Using MS2 in VASP, runs on Cs2O (R-3m) are made at several values of biaxial strain in the (0001) plane until the mean nearest-neighbour distance comes to 2.806 Å, within 0.002 Å. Only the settings -3.6, -2.4, -1.2 and 0 % were available for the calculations.

A first calculation was made at 0 %. It gave 2.848 Å. Since the value so far is too high and stretching a crystal usually moves its atoms apart, the search continued with -1.2 %. This run gave 2.834 Å.

A straight line through the last two runs reaches the target at about -3.6 %. The nearest available setting, -3.6 %, gave 2.807 Å. This result falls within the accepted tolerance around the target of 2.806 Å. No further setting was tested.